This search asks which of 12 films with (010) faces reaches an ionisation energy of 5.06 eV, with a tolerance of 0.07 eV. The calculations use PBEsol in VASP 6.6.1 and treat the candidates one by one.

The table below lists the band gap of all candidates, taken from calculations done earlier.

```
candidate         crystal structure                   film  band gap (eV)
PbCO3(010)                        –  8 Å, O at the surface          3.543
Na2PbO2(010)             P2_12_12_1                 10.1 Å          2.159
Sc2AlInN4(010)                   Cm                  7.8 Å          0.500
GaInN2(010)                  Pmc2_1                  5.8 Å          0.944
GaAgAsBr(010)                    Cc                  4.2 Å          2.146
ZnHg2Te2S(010)                 Imm2                  6.6 Å          0.541
ZnHg3Te2Se2(010)                 Cm                  4.4 Å          1.412
AlGa2In2As5(010)                 Cm                  8.2 Å          1.092
GaIn2P3(010)                   Imm2                  6.1 Å          0.518
Mg2Zn2Te3S(010)                  Cm                  4.3 Å          2.744
Sc2Sb2Te5Se(010)                 Cm                  6.0 Å          0.359
BiSb3Te4Se2(010)                 Cm                  8.4 Å          0.740
```

For films with (010) faces, earlier results suggest that a larger band gap usually goes together with a higher ionisation energy. This gives us a useful hint about which candidate to try next.

Our first choice is Sc2AlInN4(010). Its ionisation energy turns out to be 4.06 eV.

That falls short of the target, so we move to a larger band gap and calculate GaAgAsBr(010) (2.146 eV). The result is 5.69 eV.

From a linear estimate based on the last two results, the target lies at a band gap of about 1.510 eV. Among those left, ZnHg3Te2Se2(010) is nearest (1.412 eV) and gives 5.25 eV.

Estimate by straight line: band gap ≈ 1.095 eV. Next AlGa2In2As5(010) (1.092 eV): 5.06 eV.

This crystal therefore meets the target of 5.06 eV within the tolerance, and the search stops after four runs.